Using SevenNet 0.13.0 with SevenNet-0, we search for the strain along [001] under uniaxial stress giving NbC (rock salt) a volume per atom of 11.479 Å³, within 0.008 Å³. Only the settings -0.75, 0, +0.75 and +1.5 % are available for runs.

The first run, at 0 %, gives 11.426 Å³. The value so far is too low. Since stretching a crystal usually gives it more volume, the next run uses +0.75 %, which gives 11.476 Å³. That is close enough to the target of 11.479 Å³, and the search stops here.